Finding the share of Nb replaced by W that sets the density of states near the Fermi level of TaNbC2 (P-6m2)

At which share of Nb replaced by W does the density of states near the Fermi level of TaNbC2 (P-6m2) reach 0.59 states/eV per atom, within 0.01 states/eV per atom? Calculations with r2SCAN in VASP answer this. Only the values 0, 33.3, 66.7 and 100 % can be sampled in the calculations.

The search begins at 100 %, which gives 0.48 states/eV per atom. Run one used the outermost setting, and the value came out too low. The remaining settings are all on one side. The search moved to 33.3 %. This run gave 0.68 states/eV per atom. A straight line through the last two runs reaches the target at about 63 %. The nearest available setting is 66.7 %, which gives 0.59 states/eV per atom. With 0.59 states/eV per atom at 66.7 %, the target of 0.59 states/eV per atom is met. In total, three runs were made.